Question: which of 8 crystals of space group R-3 has a volume per atom of 13.23 Å³, within 0.20 Å³? The volume per atom is calculated with SevenNet-l3i5 in SevenNet, one candidate at a time.

For each candidate the mean atomic mass is available in advance:

```
candidate   mean atomic mass (u)
NaNbO3                     32.78
Sc4Ti3O12                  27.13
VAl3O6                     22.79
MoSiH2O6                   22.20
La2CuSnO6                  55.61
CdSnO3                     55.82
La2CoNiSe6                 86.93
La2MgTiO6                  44.60
```

The choice rests on earlier results for crystals of space group R-3. In these, the mean atomic mass and the volume per atom mostly rise together. La2MgTiO6 is calculated first. It gives 12.43 Å³. Too low. Next comes a crystal with a higher mean atomic mass, La2CuSnO6 (55.61 u). Result: 13.34 Å³. That is close enough to 13.23 Å³. This crystal is the answer.